We seek the biaxial strain in the (0001) plane at which the volume per atom of Ga5Sb3As2 (R3m) reaches 26.1 Å³ within 0.1 Å³, using calculations with r2SCAN in VASP. Calculations are available only at -0.75, 0, +0.75 and +1.5 %.

The first run, at +1.5 %, gives 27.0 Å³. The current value is too high, and stretching a crystal usually gives it more volume. Accordingly, 0 % is tried next and yields 26.4 Å³. A linear estimate from the last two runs puts the target at about -0.75 %. The nearest setting available is -0.75 %, which gives 26.1 Å³. This is within tolerance of the target, and the search ends.

The runs described above are summarized in the following table, in order of execution.

```
strain (%)	volume per atom (Å³)
1.5	27.0
0	26.4
-0.75	26.1
```